The task was to identify which of 12 crystals of three elements has an electron mean free path at 300 K of 10.8 nm within 0.6 nm. The electron mean free path at 300 K was computed successively for individual candidates with r2SCAN in the unnamed plane-wave code. The Fermi velocity of each candidate, known from earlier calculations, is listed in the following table.

| candidate | structure | mean Fermi velocity (×10⁵ m/s) |
|---|---|---|
| AlNiCu | P3m1 | 5.190 |
| ZrTaC2 | P-4m2 | 5.971 |
| TaW2Mo | Heusler | 8.085 |
| Mo2SiP | P-6m2 | 4.499 |
| TiMoGe2 | P4mm | 5.497 |
| ZrNbSi | P3m1 | 4.702 |
| CaCuO2 | P4/mmm | 6.844 |
| TiTaMo2 | P4mm | 4.478 |
| Ti2AlMo | P4/mmm | 3.804 |
| InAu2Sn | P-6m2 | 10.891 |
| ScInCu2 | Heusler | 6.387 |
| NbVMo2 | P4/mmm | 6.817 |

The choice of candidates was guided by earlier results for crystals of three elements, in which a higher Fermi velocity mostly goes with a longer electron mean free path at 300 K.

1. The calculation for NbVMo2, taken first, gives 12.7 nm.
2. The value lies above the target. The next candidate, ScInCu2, has a lower Fermi velocity of 6.387 ×10⁵ m/s and gives 10.2 nm.

This agrees with the target of 10.8 nm within the tolerance, so this crystal is the one sought, identified after two runs.